Which of 10 films with (11-20) faces has an ionisation energy of 5.22 eV, within 0.05 eV? To answer this, I calculated the ionisation energy of one candidate after another with PBEsol in VASP 6.6.1.

Earlier calculations provide the band gap for each candidate, as listed in the following table.

| candidate | crystal structure | film | band gap (eV) |
|---|---|---|---|
| GaSbP6(11-20) | R3m | 7.3 Å | 0.5 |
| Al5Sb3As2(11-20) | – | 11 Å, As at the surface | 1.2 |
| Al5As2P3(11-20) | R3m | 3.9 Å | 2.0 |
| MgZn3CdSe5(11-20) | R3m | 4.1 Å | 2.5 |
| MgCdS2(11-20) | R3m | 8.1 Å | 2.4 |
| MgSiAs2(11-20) | – | 10 Å, As at the surface | 0.4 |
| Al2BAs3(11-20) | P3m1 | 7.6 Å | 0.8 |
| InAs(11-20) | wurtzite | 4.3 Å | 1.7 |
| ZrZnO3(11-20) | R3c | 10.6 Å | 3.0 |
| Al4GaSb3P2(11-20) | R3m | 4.2 Å | 1.5 |

Earlier results for films with (11-20) faces show that those with a larger band gap mostly have a higher ionisation energy. I used this to guide the choice of the next candidate.

The first candidate is ZrZnO3(11-20), whose ionisation energy comes out as 6.77 eV. Since the result exceeds the target, the next candidate has a smaller band gap. I took Al2BAs3(11-20) (0.8 eV) and obtained 5.21 eV. That is within the tolerance of the target, and I stopped the search at this crystal.